The question is which pressure gives Ti3VSi2Ge2 (Pmmm) a lattice parameter b of 4.384 Å, within 0.010 Å. It was answered by calculations with PBE in CP2K. Bear in mind that we can only look at 0, 4, 8 and 12 GPa, since those are the settings for which runs can be done here.

A first calculation at 0 GPa yields 4.477 Å. The value so far is too high. Since pressure usually shortens the lattice parameters, the next setting to try is 8 GPa, which gives 4.320 Å. From the last two runs, a linear estimate places the target at about 4.7 GPa. At 4 GPa, the closest available setting, the result is 4.389 Å. That is close enough to the target of 4.384 Å, and the search ends.

All runs mentioned so far are collected in the following table, in the order they were carried out.

```
pressure (GPa)  b (Å)
0               4.477
8               4.320
4               4.389
```